### Candidates from crystals that contain lead with a prescribed shear modulus

Which of 10 crystals that contain lead has a shear modulus of 51 GPa within 2 GPa? To answer this, candidates were calculated one after another using PET-OMat-S as implemented in UPET 0.3.1.

Earlier calculations provide the formation energy for every candidate. These values are collected in the following table.

| candidate | structure | formation energy (eV/atom) |
|---|---|---|
| Ca2SnPb3Sb2 | P-4m2 | −0.360 |
| Mg7PbTe2Se6 | Amm2 | −1.032 |
| Si3Ge2PbC2 | P3m1 | 0.596 |
| Ge3Pb | P3m1 | 0.188 |
| Pb6Te2SeS3 | P2/m | −0.473 |
| Sn3PbSe4 | Pm-3m | −0.468 |
| LiLaPbP2 | Pmmm | −0.718 |
| LaTiPb4 | P6/mmm | 0.013 |
| Mn6GePb | P4/mmm | 0.181 |
| Si5GePb2 | Cmm2 | 0.288 |

Among crystals that contain lead, a higher formation energy has in earlier results mostly gone with a higher shear modulus. The selection of candidates was guided accordingly. Starting with Ca2SnPb3Sb2, the calculated shear modulus is 11 GPa. Since the result is too low, a candidate with a higher formation energy was selected, namely Si5GePb2 (0.288 eV/atom), which gives 30 GPa. The value lies below the target. The next candidate, Si3Ge2PbC2, has a higher formation energy of 0.596 eV/atom and yields 51 GPa. This crystal meets the requirement, and no further candidates were examined.